**Finding the biaxial strain in the (100) plane that gives a target in-plane stress for Zr3S4 (Cmmm)**

Question: at what biaxial strain in the (100) plane does the in-plane stress of Zr3S4 (Cmmm) reach −5.744 GPa, within 0.500 GPa? I answered this with PET-OMat-S calculations in UPET. The setting can only take the values -3, -1.5, +1.5 and +3 %.

A first run at +3 % yields 4.614 GPa. The value so far is too high. Since more stretching needs more tensile stress, the next setting to try is +1.5 %, which gives 2.481 GPa. A straight line through the last two runs hits the target at about −4.3 %. The nearest available setting is −3 %, which gives −5.417 GPa. That is within the tolerance of the target, so the search stops here after three runs.